The strain along [0001] under uniaxial stress at which NbN (NiAs type) has the wanted volume per atom

I looked for the strain along [0001] under uniaxial stress at which the volume per atom of NbN (NiAs type) hits 10.496 Å³ (tolerance 0.008 Å³), using PET-OMAD-S in UPET 0.3.1. Runs are only available at -1, 0, +1 and +2 %.

Starting at 0 %: 10.451 Å³. So far the result is too low. Because stretching a crystal usually gives it more volume, the setting moves to +1 %, which gives 10.501 Å³. That meets the target of 10.496 Å³ within the tolerance, so no further runs are needed.